The question for NaI (rock salt) is at which biaxial strain in the (111) plane its mean nearest-neighbour distance reaches 3.207 Å, within 0.001 Å. I am answering it with PBEsol calculations in Quantum ESPRESSO 7.5. I have set up calculations at -1, -0.5, 0, +0.5 and +1 % only. Settings between these values are not possible.

My first calculation was at +0.5 %. The result is 3.210 Å. The value so far was too high. Since stretching a crystal usually moves its atoms apart, I moved to -0.5 %, on the side this points to, and obtained 3.199 Å. Drawing a straight line through the last two results, I estimate the target at roughly +0.23 %. I ran the closest available setting, 0 %, and got 3.205 Å. I end this search without a setting that fits. The results for the neighbouring settings 0 % and +0.5 % lie on either side of 3.207 Å, yet both fall outside the tolerance. I report 0 % as the closest, with 3.205 Å, and note that a straight line between the two results would reach the target at about +0.20 %.